Goal: find the biaxial strain in the (001) plane at which the volume per atom of NiS2 (Pa-3) reaches 14.154 Å³, within 0.020 Å³. Calculations with PBEsol in VASP. The grid of settings is fixed at -1, 0, +1 and +2 %, so every run has to use one of these.

First run at +2 % gives 14.326 Å³. Current result: too high. Because stretching a crystal usually gives it more volume, 0 % is the setting to try next. The run gives 14.019 Å³. Drawing a line through the last two results gives about +0.9 %. At +1 % the result is 14.163 Å³. That meets the target of 14.154 Å³ within tolerance. Search closed after three runs.